My question here is which of 10 crystals of space group R-3m reaches a density of 7.183 g/cm³, with a tolerance of 0.200 g/cm³. I answered it by calculating candidates one after another with r2SCAN in VASP 6.6.1.

For each candidate the mean atomic mass is already known. It is listed in the following table.

| candidate | mean atomic mass (u) |
|---|---|
| SnSb2 | 121 |
| In | 115 |
| Co | 59 |
| SbS | 77 |
| Ag2BrCl | 83 |
| SiGe | 50 |
| Al3Au5 | 133 |
| MgCdSe2 | 74 |
| Pb | 207 |
| RbAgBr2 | 88 |

In earlier results for crystals of space group R-3m, the mean atomic mass and the density have mostly risen together, a higher mean atomic mass going with a higher density. I follow this trend in picking the next candidate. The first candidate is SbS, with a density of 5.639 g/cm³. Too low. The next choice is therefore In, with a higher mean atomic mass of 115 u. Its result is 7.217 g/cm³. This is the crystal I was looking for, so the search ends here, after two runs.